Finding the pressure that brings GaIn2As2N (P3m1) to a chosen change in volume per atom

We look for the pressure that brings the change in volume per atom of GaIn2As2N (P3m1) to -7.6 %, within 0.3 %, using PET-OMAD-S calculations in UPET 0.3.1. Each candidate setting must come from this list: 1.5, 3, 4.5 and 6 GPa.

At 1.5 GPa, the calculation returns -2.2 %.

No setting lies past the first one, and that first run gives a value that is too high. The search therefore turns to the remaining side and tries 4.5 GPa, which produces -6.0 %.

A linear estimate places the target around 5.8 GPa. We take the nearest setting, 6 GPa, and obtain -7.7 %.

This one is within the tolerance, and the search finishes.